The effective electron mass of 13 crystals of space group Cc is calculated one candidate at a time, with PBE in CP2K, until one reaches 0.162 mₑ within 0.030 mₑ. The structures used here were relaxed with PBEsol in advance.

Earlier calculations provide the minimum direct gap listed below for each candidate.

```
candidate	minimum direct gap (eV)
SrGa2O4	3.0
In3AsP2	0.3
HfSiN2O	3.8
ZrSiN2O	3.4
GaCuSeS	0.5
BaGa2O4	3.1
Ge2SnN4	1.1
SiGe5N8	2.9
SiGeN2O	3.9
Cd4SiS6	1.5
SiSnN2O	2.6
LiNbSO2	0.9
Al2InN3	2.1
```

Earlier results for crystals of space group Cc show that a larger minimum direct gap mostly goes with a larger effective electron mass. This guides the choice of candidates. For BaGa2O4, the first candidate, the effective electron mass is 0.363 mₑ. The value lies above the target, so SiGe5N8 is chosen for its smaller minimum direct gap, 2.9 eV. It yields 0.307 mₑ. Too high. Next is a crystal with a smaller minimum direct gap: Al2InN3, at 2.1 eV. It gives 0.240 mₑ. Drawing a straight line through the two most recent results points to a minimum direct gap of roughly 1.2 eV. Among the candidates left, Ge2SnN4 lies closest, at 1.1 eV, and its calculation returned 0.166 mₑ. This is within the tolerance, and the search stops at this crystal after four runs.